To find which of 13 crystals that contain silver has a band gap of 0.71 eV within 0.08 eV, we run BEEF-vdW calculations in VASP, one candidate at a time. The mean nearest-neighbour distance of every candidate is already known from earlier calculations. The table below collects these values.

| candidate | structure | mean nearest-neighbour distance (Å) |
|---|---|---|
| TiAlAgTe4 | I-4 | 2.681 |
| Y2CuAgO4 | P-3m1 | 2.058 |
| Al4Co2AgRu | I4/mmm | 2.507 |
| ScAgO2 | R-3m | 2.123 |
| Ga2CuAgTe2SeS | P1 | 2.471 |
| AlAgSnTe4 | I-4 | 2.723 |
| Y2CuAgO4 | P-6m2 | 2.058 |
| AgAuBi8 | C222 | 3.041 |
| AlAgO2 | R-3m | 1.995 |
| AgPtMo6 | Pm-3 | 2.578 |
| Mg2AlAgSe4 | I-42m | 2.505 |
| Al2CuAgTe4 | I-4 | 2.680 |
| AgHgSCl | Pmma | 2.548 |

For crystals that contain silver, a larger mean nearest-neighbour distance has mostly gone along with a smaller band gap in earlier results. That trend guides which candidate to try.

First up is AgHgSCl, which gives 1.44 eV. Too high, so a larger mean nearest-neighbour distance is called for. The next choice is AlAgSnTe4, at 2.723 Å, and it yields 0.66 eV. This is the crystal we were looking for, so the search stops here.